The task is to determine the biaxial strain in the (0001) plane that brings the in-plane stress of GaBAsN (P-6m2) to -3.009 GPa ± 0.500 GPa, by calculations with r2SCAN+D3(BJ) in VASP. Only the settings -1, -0.5, +0.5 and +1 % can be computed.

Run one is made at +0.5 % and gives 2.658 GPa. The current result is too high, and more stretching needs more tensile stress. This points to -1 % as the next setting. The run there gives -5.821 GPa.

The last two runs, joined by a straight line, meet the target near -0.50 %. Of the available settings, -0.5 % is closest. It gives -2.823 GPa. The search ends here, after three runs. The result is within the tolerance.